Crystals of space group P4mm screened for maximum zone-centre phonon frequency without LO shift

Among 10 crystals of space group P4mm, I searched for one with a maximum zone-centre phonon frequency without LO shift of 232.2 cm⁻¹, within 20.0 cm⁻¹. The calculations used PBE in VASP, one candidate per run. Each candidate's mean nearest-neighbour distance is known from earlier calculations, as follows:

```
candidate,mean nearest-neighbour distance (Å)
NaSn2BiO6,2.13
AlNi2Sb,2.47
Mg2TiSnO6,1.93
NbAlCoNi,2.52
Ba2HfTiO6,2.16
KIn2AsC,2.55
NaZr2BiO6,2.12
K2Ca2AsP,3.04
KIn2SbC,2.62
KIn2PC,2.52
```

Earlier results tell us something about crystals of space group P4mm. When the mean nearest-neighbour distance is larger, the maximum zone-centre phonon frequency without LO shift is mostly lower. I relied on that. The first candidate is Ba2HfTiO6. Its maximum zone-centre phonon frequency without LO shift comes out as 725.8 cm⁻¹. That is too high. So the next candidate has a larger mean nearest-neighbour distance: K2Ca2AsP, at 3.04 Å. It gives 234.1 cm⁻¹. So this is the crystal that meets 232.2 cm⁻¹.